### Tuning the minimum optical phonon frequency of YScInN3 (P3m1) by shear strain between [11-20] and [0001]

Problem: find the shear strain between [11-20] and [0001] for which the minimum optical phonon frequency of YScInN3 (P3m1) equals 99.07 cm⁻¹ within a tolerance of 0.40 cm⁻¹. Calculations use PET-OMat-S in UPET. Consider only 0, +1.2, +2.4 and +3.6 %, since runs at any other setting are not possible here.

The run at +2.4 % returns 93.23 cm⁻¹.

This is too low. One run does not show which direction raises the value, so a second run is made at 0 %. It gives 99.20 cm⁻¹. This lies within the tolerance, and the search ends.